## Adjusting the band gap of Ge2SnN4 (R3m) by varying the biaxial strain in the (0001) plane

The aim of this experiment is to find the biaxial strain in the (0001) plane at which Ge2SnN4 (R3m) has a band gap of 0.72 eV, with a tolerance of 0.02 eV. The runs use LDA in CP2K. Structural relaxation was not part of these runs. It had been done before, with PBE. The possible settings for a run are limited to 0, +0.8, +1.6 and +2.4 %, so the answer has to be found among these values.

Run 1 is made at 0 %. It gives 0.83 eV.

The value obtained at the extreme setting used first is too high. This leaves only the settings on one side to be examined, beginning with +0.8 %, for which the calculation gives 0.72 eV.

The deviation from the target is now within the tolerance. The search therefore ends after two runs.